The task is to find the biaxial strain in the (0001) plane at which Ga2In3As3P2 (R3m) has a density of 4.919 g/cm³, within 0.006 g/cm³. I use SevenNet-0 in SevenNet 0.13.0 for the calculations. For this exercise, runs are possible at -0.5, 0, +0.5 and +1 % only.

At +1 %, the first result is 4.875 g/cm³. The current result is too low. I use the fact that stretching a crystal usually lowers its density to choose the side, and run 0 %. The result is 4.935 g/cm³. According to a linear estimate from the last two runs, about +0.27 % should hit the target. The nearest available choice is +0.5 %. It yields 4.905 g/cm³. No setting reaches the target within the tolerance. The neighbouring settings 0 % and +0.5 % give results on either side of 4.919 g/cm³, but neither is close enough. The closest is +0.5 %, with 4.905 g/cm³. A straight line between the two results reaches 4.919 g/cm³ at about +0.27 %.